## Finding the pressure at which MgHgTe2 (I-42d) reaches a chosen band gap

This part asks at which pressure the band gap of MgHgTe2 (I-42d) comes to 1.84 eV, with a tolerance of 0.01 eV. To answer this, calculations were run with DD-RSH-CAM in VASP. The crystal structures used here had been relaxed beforehand with a different method, r2SCAN. No settings other than 0, 1, 2 and 3 GPa can be used in the calculations.

The first run, at 3 GPa, gives 2.03 eV. Since the first result was too high and it came from the setting at the very end of the range, the search had to move in the only direction left. This led to 1 GPa, which gave 1.84 eV. The result is within the tolerance, so the search is complete after two runs.